The aim is to find the biaxial strain in the (0001) plane at which GaInBi2 (R3m) has a mean nearest-neighbour distance of 2.7504 Å, to within 0.0010 Å. Calculations use LDA in VASP. The setting can take the values -1.6, -0.8, 0, +0.8 and +1.6 %, and runs at intermediate settings are not possible.

The first run, at 0 %, gives 2.7571 Å. The current result is too high, and stretching a crystal usually moves its atoms apart. The search accordingly continues with −1.6 % and obtains 2.7441 Å. Drawing a straight line through the last two points gives about −0.82 %. The nearest setting we can use, −0.8 %, yields 2.7505 Å. That meets the target of 2.7504 Å within the tolerance. The search ends after three runs.